**Finding the strain along [1-100] under uniaxial stress that gives WSe2 (P6_3/mmc) a set uniaxial stress**

Using PBE+D3(BJ) in GPAW 26.7.0, we searched for the strain along [1-100] under uniaxial stress giving a uniaxial stress of 3.0 GPa for WSe2 (P6_3/mmc), to within 0.3 GPa. Runs were possible only at -1.6, -0.8, +0.8 and +1.6 %.

The search began at -0.8 %, with a result of -1.6 GPa. So far the value had been too low. As more stretching needs more tensile stress, the search continued at +1.6 %, where the result was 3.0 GPa. This was within the tolerance, and the search ended after two runs.